A density target and a screen of crystals that contain oxygen

Here the task is to pick, out of 10 crystals that contain oxygen, one whose density is 3.1 g/cm³, within 0.3 g/cm³. Each candidate is run separately with revPBE in the unnamed code. The mean atomic mass is already known for every candidate, as listed below.

| candidate | structure | mean atomic mass (u) |
|---|---|---|
| AlBiO3 | cubic perovskite | 56.8 |
| Ba2TaAlO6 | Fm-3m | 57.9 |
| TaAlPb2O6 | Fm-3m | 71.8 |
| HfO2 | P4_2/nmc | 70.2 |
| HfO2 | rutile | 70.2 |
| BaTaAlPbO6 | F-43m | 64.8 |
| CaBe3O4 | P-62c | 16.4 |
| Ba4Zr2SnPbO12 | I4/mmm | 62.5 |
| KLaHf2O6 | P4/mmm | 63.1 |
| MgIn2SnO6 | P-6m2 | 46.9 |

Among crystals that contain oxygen, a higher mean atomic mass mostly goes with a higher density, at least in earlier results. That is a useful guide here. First up is KLaHf2O6, which gives 7.3 g/cm³. With the last result too high, MgIn2SnO6 follows (mean atomic mass 46.9 u, which is lower), and it gives 5.8 g/cm³. Drawing a straight line through the last two points, the target sits near a mean atomic mass of 17.7 u. The closest remaining candidate is CaBe3O4 at 16.4 u, which gives 2.7 g/cm³. After three runs, I have to report no hit. The guiding rule, together with what the runs gave, puts the mean atomic mass of the wanted crystal between 16.4 u and 46.9 u, with 3.1 g/cm³ as the aim. No candidate left untried falls there. Nearest was CaBe3O4, with 2.7 g/cm³.